At which strain along [001] under uniaxial stress does the mean nearest-neighbour distance of W2TeO9 (Cmmm) come to 1.9150 Å, within 0.0020 Å? To answer this, PET-OMat-S calculations are run in UPET at several settings. The set of settings for which runs can be carried out is fixed to -3.6, -2.4, -1.2 and 0 %.

The starting point is 0 %, and the result there is 1.9261 Å. Because stretching a crystal usually moves its atoms apart, and the value so far is too high, the workflow moves to -1.2 %. This run gives 1.9146 Å. This value matches 1.9150 Å within the tolerance, which ends the search. An interpolation between the runs puts the point of exactly 1.9150 Å at about -1.16 %.